The task is to find the pressure at which the band gap of O (C2/m) reaches 2.15 eV, within 0.06 eV. This is determined by calculations with RS-DDH in VASP 6.6.1. The input structures were relaxed with r2SCAN+D3(BJ) prior to this work. Permitted settings for the runs: 0, 1.5, 3, 4.5 and 6 GPa.

At 0 GPa, the calculated value is 2.85 eV.

The first run used a setting at one end of the range, and its result was too high. Only settings on one side of it remain, so 3 GPa is run next. It gives 2.13 eV. This is within the tolerance, and the search ends.